**Search of crystals that contain potassium for a wanted band gap**

A crystal with a band gap of 6.09 eV, within 0.30 eV, was sought among 15 crystals that contain potassium. The band gap was calculated for one candidate after another with r2SCAN in VASP. Earlier calculations have already provided the volume per atom of every candidate. These values are listed here:

```
candidate,structure,volume per atom (Å³)
K2Cd,I4/mmm,49.83
K2Br,antifluorite,45.04
KF,rock salt,18.79
KNaF2,R-3m,15.11
KBr,zinc blende,50.17
KY3F10,Fm-3m,13.69
K2Br3,P-3m1,35.81
KBaI3,cubic perovskite,60.67
KCl,NiAs type,31.14
KBr,CsCl type,31.44
K3SBr,Pm-3m,42.24
K3Br,Cu3Au type,51.09
KSc,P2_13,39.01
KBr3,Cu3Au type,29.71
KZnI3,cubic perovskite,37.02
```

For crystals that contain potassium, a larger volume per atom has been found in earlier results to go mostly with a smaller band gap. The choice was guided by this.

The first candidate taken was KY3F10, and its band gap came out as 7.62 eV.

Too high a result was obtained, and the next candidate, KF, was picked for its larger volume per atom of 18.79 Å³. Its result is 6.91 eV.

From a straight line through the last two results, a volume per atom of about 24.68 Å³ would be needed. KBr3, with 29.71 Å³, is the closest of those left and gave 0.00 eV.

Based on the runs so far and the rule that guided them, a volume per atom between 18.79 Å³ and 29.71 Å³ would be required. None of the remaining candidates lies in that interval, so the search has been ended. KF came closest, at 6.91 eV.